Matching a target transverse speed of sound within crystals that contain iron

The target is a transverse speed of sound of 2.4 km/s, within 0.1 km/s, among 10 crystals that contain iron. We evaluate the candidates singly with MACE-MPA-0 in MACE. Previous calculations supply the volume per atom for each candidate, listed here.

| candidate | structure | volume per atom (Å³) |
|---|---|---|
| Fe2Co3Ni6Ru | Cm | 11.37 |
| NaFe2S4 | P2/m | 18.31 |
| MnFe2Ni2Pt3 | Pmmm | 13.50 |
| Ba2TaFeO6 | P4/mmm | 13.94 |
| Fe2CoCu | Cmmm | 11.69 |
| ZrFeH2 | Cmmm | 9.03 |
| Fe3Pd4Pt | P4/mmm | 14.49 |
| FeNi3Si4 | R3 | 10.94 |
| MnFePt | Fmm2 | 13.82 |
| FePdSi2 | P2_1 | 12.21 |

Earlier results for crystals that contain iron show that those with a larger volume per atom mostly have a lower transverse speed of sound. This guides the choice of candidates. ZrFeH2 comes first and gives 2.7 km/s. Too high. The next candidate, FeNi3Si4, has a larger volume per atom (10.94 Å³) and yields 3.8 km/s. FeNi3Si4 breaks the rule of thumb, since its result moves away from the target. Other factors besides the volume per atom matter, so the search continues. Since the value lies above the target, we choose a larger volume per atom and calculate NaFe2S4 (18.31 Å³), which gives 2.4 km/s. This crystal is the one the search looks for, so it ends here.